For Sr2HfTiO6 (Pmm2), the biaxial strain in the (100) plane is varied until the strain normal to the plane is within 0.200 % of 1.627 %. The runs use PET-OMat-S in UPET. The available settings are limited to -3, -1.5, +1.5 and +3 %.

The first run, at -1.5 %, gives 0.829 %.

The value so far is too low. Since a crystal that is stretched in a plane usually gets thinner across it, the next setting is -3 %, which gives 1.679 %. The value falls inside the tolerance, which ends the search.